**Band gap screening across crystals that contain beryllium**

Among 11 crystals that contain beryllium, I searched for a band gap of 1.80 eV within 0.30 eV, running PBE in GPAW for one candidate at a time. Geometries come from an earlier relaxation with PBEsol.

Known beforehand for each candidate is its mean atomic mass:

```
candidate	structure	mean atomic mass (u)
BeF2	P6_222	15.67
BeO	P4_2/mnm	12.51
BeSe	wurtzite	43.99
ZnBeCdTe3	Cc	94.93
Be3CdO4	Pm	25.43
BeGaCo2	Heusler	49.15
LiBeSb	P6_3mc	45.90
MgBeO2	P3m1	16.33
MnBe3CdAu3	R3	98.16
ZnBeS2	P-6m2	34.63
LiBeAs	P4/nmm	30.29
```

For crystals that contain beryllium, previous results show a trend: higher mean atomic mass, mostly smaller band gap. The choice of candidates follows it.

Starting with LiBeAs, the band gap comes out as 0.99 eV. Too low, so next a crystal with a lower mean atomic mass: Be3CdO4 (25.43 u), which gives 1.80 eV. That is close enough to 1.80 eV to be within the tolerance, so this crystal is the one sought.